The question is which biaxial strain in the (010) plane gives SrCaTi2O6 (Cmcm) a mean nearest-neighbour distance of 2.075 Å, with a tolerance of 0.001 Å. Runs with rigid-ion Morse in LAMMPS 22 Jul 2025 settle it. The calculations cover only the settings -2.25, -1.5, -0.75 and 0 %.

A first calculation at -1.5 % returns 2.067 Å.

The value so far is too low. Since stretching a crystal usually moves its atoms apart, the next run moves to -0.75 %, which gives 2.072 Å.

A linear estimate from the last two runs places the target near -0.30 %. We run at 0 %, the closest available setting, and obtain 2.075 Å.

Here the result reaches the target of 2.075 Å within the tolerance, and the search ends.